**Adjusting the strain along [010] under uniaxial stress to obtain a given volume per atom in YAl2In2N5 (Cm)**

This section describes how I searched for the strain along [010] under uniaxial stress at which the volume per atom of YAl2In2N5 (Cm) equals 13.89 Å³ within 0.01 Å³, with calculations at the PBE level in Quantum ESPRESSO. Only -2, -1, 0, +1 and +2 % can be used as settings.

Starting at 0 %, I obtain 14.02 Å³. The value so far is too high. Since stretching a crystal usually gives it more volume, I moved to -1 %, which gave 13.96 Å³.

A linear estimate from the last two points gives about -2.2 %, so I chose the nearest available setting, -2 %. This yields 13.89 Å³. This is within the tolerance of the target, so I stopped the search here.